Crystals that contain antimony screened for longitudinal speed of sound

Target: a longitudinal speed of sound of 5.96 km/s, within 0.10 km/s. Candidates: 14 crystals that contain antimony. Method: PBE in the unnamed plane-wave code, one candidate per run. Values of mean nearest-neighbour distance for each candidate, from earlier calculations, are listed below.

```
candidate,structure,mean nearest-neighbour distance (Å)
Ba2GaSbO6,P4/mmm,2.166
In2BSb2P,P3m1,2.458
Ba2LaSbO6,C2/m,2.207
AlSbO3,cubic perovskite,2.035
GaIn2Sb2P,P3m1,2.649
GaIn2Sb2As,P3m1,2.695
Ga4SbAsP2,Amm2,2.449
LaZnSbS,P4/nmm,2.809
NbRuSb,half-Heusler,2.680
Ga6Sb2AsP3,C2,2.464
Ga7Sb3P4,R3,2.452
Al6SbAs3P2,Cm,2.445
Al2InSbP2,P3m1,2.450
Li2NbSbO6,R-3,1.986
```

In earlier results for crystals that contain antimony, mean nearest-neighbour distance and longitudinal speed of sound mostly change in opposite directions. Candidates are chosen accordingly.

NbRuSb is calculated first and gives 5.39 km/s. Below target. Next is GaIn2Sb2P, with a smaller mean nearest-neighbour distance (2.649 Å). Result: 3.87 km/s. Contrary to expectation, GaIn2Sb2P lies further from the target. Factors other than the mean nearest-neighbour distance evidently matter, and the search goes on. Since the value is below the target, Ba2LaSbO6 is chosen next for its smaller mean nearest-neighbour distance of 2.207 Å. It yields 5.08 km/s. Since the value is below the target, AlSbO3 is chosen next for its smaller mean nearest-neighbour distance of 2.035 Å. It yields 7.41 km/s. Fitting a straight line to the last two points, the target corresponds to a mean nearest-neighbour distance near 2.142 Å. Ba2GaSbO6, at 2.166 Å, is the nearest candidate left and yields 5.92 km/s. This crystal is the one sought, and the search ends.